### Tuning the mean nearest-neighbour distance of S (P3_121) by share of S replaced by Te

Aim: to find the share of S replaced by Te at which the mean nearest-neighbour distance of S (P3_121) reaches 2.55 Å, within 0.04 Å. Method: PBE+D3(BJ) calculations in VASP 6.6.1. Calculations can be carried out at the following settings only: 0, 33.3, 66.7 and 100 %.

At 100 % the first result is 2.92 Å. The first run used an end setting of the range and its result was too high, so only settings on one side remain. The next is 33.3 %, which gives 2.24 Å. On a linear estimate the target lies at about 64 %. Of the settings available, 66.7 % is nearest. It gives 2.56 Å. With this result inside the tolerance, the search is concluded.